Sought here is a crystal among 12 crystals of four elements with a band gap of 7.062 eV, within 0.200 eV. Values come from DD-RSH-CAM in VASP, one candidate at a time. Before the calculations, each structure was relaxed with r2SCAN.

Known values of mean atomic mass for the candidates are as follows.

| candidate | mean atomic mass (u) |
|---|---|
| Al3CuAs2S2 (P-4m2) | 44.81 |
| Y2TaNbO8 (P2) | 48.30 |
| Li8GeSnO8 (Amm2) | 20.83 |
| Sc2TaNbO8 (P2) | 40.98 |
| MgSiAsP (I2_12_12_1) | 39.57 |
| GaInCdO4 (R3m) | 51.56 |
| Al3CuAs2Te2 (P-4m2) | 68.69 |
| La2HSe2F (P-6m2) | 75.96 |
| AlGaAg2S4 (I-4) | 55.09 |
| MgTaVO6 (Cm) | 39.13 |
| YScC3N6 (Cm) | 23.09 |
| GaInTeS2 (Cc) | 75.25 |

Among crystals of four elements, earlier results show that a higher mean atomic mass mostly goes with a smaller band gap, and the choice follows this.

1. First up: AlGaAg2S4, with a band gap of 3.316 eV.
2. Below target, so the search moves to a lower mean atomic mass: Li8GeSnO8 at 20.83 u gives 7.129 eV.

That matches the target of 7.062 eV, so this is the crystal the search was looking for. Total: two runs.